Calculations with PBE in Quantum ESPRESSO are used to search 13 crystals that contain tantalum. The target is a formation energy of −0.435 eV/atom, with a tolerance of 0.090 eV/atom. One candidate is calculated at a time. Each candidate's mean nearest-neighbour distance is available from earlier calculations. These values appear in the table that follows.

| candidate | mean nearest-neighbour distance (Å) |
|---|---|
| Li8TaO6 (R-3) | 1.935 |
| Na2TaNbO6 (R3) | 2.028 |
| TiTaV2Si8 (C222) | 2.506 |
| TaIrSi2 (Pmn2_1) | 2.541 |
| TaNbO5 (Pmc2_1) | 1.865 |
| TaBiO4 (I4_1/a) | 1.985 |
| KTaO3 (R-3) | 2.093 |
| TaVC2 (P2/m) | 2.117 |
| HfTa2NbAl2Co6 (P3m1) | 2.508 |
| TaNbO5 (Cmcm) | 1.917 |
| Ti2Ta3NbC6 (C2) | 2.196 |
| KLiTa2O6 (R32) | 2.091 |
| Ta2C (CdI2 type) | 2.195 |

Among crystals that contain tantalum, a larger mean nearest-neighbour distance mostly goes with a higher formation energy. We use this to guide the search.

The first candidate is Ti2Ta3NbC6. Its formation energy comes out as −0.781 eV/atom. The result lies below the target. We therefore turn to a crystal with a larger mean nearest-neighbour distance: TiTaV2Si8, at 2.506 Å. Its value is −0.464 eV/atom. The search is complete after two runs. This is the crystal sought.